Determination of the strain along [1-100] under uniaxial stress required for a given transverse strain of S (P3_221)

This section determines, by calculation with PBE+D3(BJ) in Quantum ESPRESSO 7.5, the strain along [1-100] under uniaxial stress that gives S (P3_221) a transverse strain of -0.35 % to within 0.08 %. At settings other than -3, -1.5, +1.5 and +3 %, no runs could be done.

The calculation at -3 % serves as a starting point and gives 0.90 %. The current result is too high, and a crystal that is stretched in one direction usually shrinks across it. This fixes the side on which the next setting is chosen. At -1.5 % the calculation gives 0.43 %. A straight line fitted through the two latest points meets the target near +1.0 %. The closest setting available, +1.5 %, yields -0.40 %. The result therefore agrees with the target of -0.35 % within the tolerance, and no further run is needed.